### Setting the lattice parameter a of NbO2 (I4_1/a) through the pressure

For NbO2 (I4_1/a), a lattice parameter a of 13.49 Å is wanted, within 0.01 Å. The pressure that gives it is found from PBEsol calculations in the unnamed plane-wave code. Calculations can be carried out at 0, 1.5, 3 and 6 GPa, and at no other settings.

A first run at 0 GPa gives 13.63 Å. The present value is too high. The side to search is set by a known relation: pressure usually shortens the lattice parameters. Accordingly 1.5 GPa is used. It yields 13.60 Å. By a linear estimate, about 7.0 GPa is needed. This is rounded to 6 GPa. There, 13.49 Å is obtained. The tolerance is met, so no further runs are needed.